## Which biaxial strain in the (100) plane gives TaNi2 (I4/mmm) the wanted mean nearest-neighbour distance

The task was to set the biaxial strain in the (100) plane so that TaNi2 (I4/mmm) had a mean nearest-neighbour distance of 2.5992 Å, within 0.0004 Å. Calculations with PBE in SIESTA answered it. The answer had to come from runs at 0, +0.75, +1.5 and +2.25 %. Those were the only settings allowed.

A first run at 0 % came out at 2.5903 Å. So far the result was too low. It is known that stretching a crystal usually moves its atoms apart. That pointed to +1.5 % as the next setting. The run gave 2.5951 Å. A linear estimate put the target at about +2.78 %. The next run used +2.25 %, the nearest setting. Result: 2.5990 Å. That fell within the tolerance. No further run was needed.